The task is to find which of 8 crystals of space group P4/mmm that contain silver has a basal-plane product of resistivity and mean free path of 8.502 ×10⁻¹⁶ Ω m², within 0.200 ×10⁻¹⁶ Ω m². We calculate the basal-plane product of resistivity and mean free path one candidate at a time with r2SCAN in VASP 6.6.1.

We already know the volume per atom of each candidate from earlier calculations, listed here.

\begin{tabular}{lr}
\hline
candidate & volume per atom (Å³) \\
\hline
Sc2GaAg & 19.464 \\
AgAu2Sn & 19.376 \\
La2CuAg & 25.864 \\
InAg2Sn & 21.087 \\
AlAg & 16.527 \\
AgPd2Sn & 16.932 \\
TiAg3 & 17.120 \\
InAg2Au & 18.439 \\
\hline
\end{tabular}

Within crystals of space group P4/mmm that contain silver, a larger volume per atom mostly means a larger basal-plane product of resistivity and mean free path, as earlier results show. This trend steers the selection.

The first candidate is AgAu2Sn, with a basal-plane product of resistivity and mean free path of 12.314 ×10⁻¹⁶ Ω m².

That is too high, so the next candidate has a smaller volume per atom: AlAg, at 16.527 Å³. It gives 8.502 ×10⁻¹⁶ Ω m².

This crystal fits the target of 8.502 ×10⁻¹⁶ Ω m², and the search stops here.